Among 10 crystals of space group R3m that contain sulfur, we look for one with a formation energy of −0.25 eV/atom within 0.02 eV/atom. PET-OMAD-S+D3(BJ) calculations in UPET handle one candidate after the other.

The following table lists the mean nearest-neighbour distance for each candidate, taken from earlier calculations.

```
candidate,mean nearest-neighbour distance (Å)
InAs3Se3S3,2.578
Bi2Te2S,2.933
Bi2TeSeS,2.859
As2Te2S,2.701
MgZnSeS,2.390
Sb2TeSeS,2.791
Sb2Te2S,2.868
Zn5Te2Se2S,2.417
BiSb3S6,2.692
Be3CdSe3S,2.212
```

In earlier results, crystals of space group R3m that contain sulfur whose mean nearest-neighbour distance is larger mostly show a formation energy that is higher. The choice of candidates relies on this.

The search begins with As2Te2S, which gives −0.06 eV/atom. To bring the value down, the next candidate is InAs3Se3S3, with a smaller mean nearest-neighbour distance of 2.578 Å. It gives −0.26 eV/atom. That matches the target of −0.25 eV/atom within the tolerance, and the search ends after two runs.